### A target density among crystals of space group C222 that contain germanium

The question is which of 13 crystals of space group C222 that contain germanium has a density of 8.36 g/cm³, within 0.10 g/cm³. The density is calculated with PET-OMat-S in UPET, one candidate at a time.

Each candidate has a known mean atomic mass. These values are listed here.

```
candidate     mean atomic mass (u)
TiNbSi3Ge                       50
WGe2O6                          47
Zr2WGe6                         89
Ti2TaVSi4Ge4                    61
Zr2TaGe6                        89
TiVSi3Ge                        43
Cr2MoGe6                        71
ZrTiSi3Ge                       49
HfTiNb2Ge8                      83
NbMo2Ge6                        80
Ti2NbGe6                        69
In3Ge2BiS8                      68
TiTaSi3Ge                       64
```

Earlier results for crystals of space group C222 that contain germanium show a trend. Those with a higher mean atomic mass mostly have a higher density. This trend guides the choice of candidates.

1. Candidate one is Cr2MoGe6. Its calculated density is 8.01 g/cm³.
2. The result is below the target. The next candidate should have a higher mean atomic mass. That is NbMo2Ge6, at 80 u, which gives 8.41 g/cm³.

This crystal meets the target. No further candidates were checked.